**Matching a target elastic constant C44 within a set of crystals that contain tin**

Among 13 crystals that contain tin, we look for one with an elastic constant C44 of 5.54 GPa, within 1.00 GPa, calculating the elastic constant C44 with PBE in CP2K for one candidate at a time. The following table collects the volume per atom for each candidate, as obtained in earlier calculations.

| candidate | structure | volume per atom (Å³) |
|---|---|---|
| SiSn | P-3m1 | 27.88 |
| LaSnPb2 | P4/mmm | 30.37 |
| SiSn3O8 | R-3 | 10.65 |
| Cs2SnI6 | Fm-3m | 48.92 |
| Sr6SnPbO2 | Fm-3m | 28.61 |
| Ge3Sn2Pb3 | P3m1 | 34.53 |
| Ca6SnPbO2 | Fm-3m | 23.39 |
| Ca3SnO | Pm-3m | 22.98 |
| LaSn3 | Cu3Au type | 28.73 |
| GeSn | wurtzite | 30.14 |
| SnSb | rock salt | 30.16 |
| Ba6SnPbO2 | Fm-3m | 34.63 |
| Si3Ge3Sn4 | R3m | 27.80 |

We are guided by earlier results for crystals that contain tin, in which a larger volume per atom mostly came with a lower elastic constant C44.

For Sr6SnPbO2, the first candidate, we obtain 37.43 GPa. This is too high, so we turn to a crystal with a larger volume per atom: Cs2SnI6, whose volume per atom is 48.92 Å³. It gives 4.98 GPa. That result lies within the tolerance, which makes this crystal the one sought. The search took two runs in total.